The aim here is to find the biaxial strain in the (110) plane at which In2BiSb (P4mm) has a strain normal to the plane of 2.72 %, within 0.20 %. The calculations use PBE+D3(BJ) in VASP 6.6.1. The available runs cover -2.4, -1.2, +1.2 and +2.4 %, and nothing in between or beyond.

The first run, at +1.2 %, gives -0.90 %. The value so far is too low. Since a crystal that is stretched in a plane usually gets thinner across it, the next setting to try is -1.2 %, which gives 1.10 %. A straight line through the last two runs reaches the target at about -3.1 %. The nearest available setting is -2.4 %, which gives 2.66 %. This lands within the tolerance around the target of 2.72 %, so no further runs are needed.

The table below lists every run from the text above, from first to last.

```
strain (%)  normal strain (%)
1.2                     -0.90
-1.2                     1.10
-2.4                     2.66
```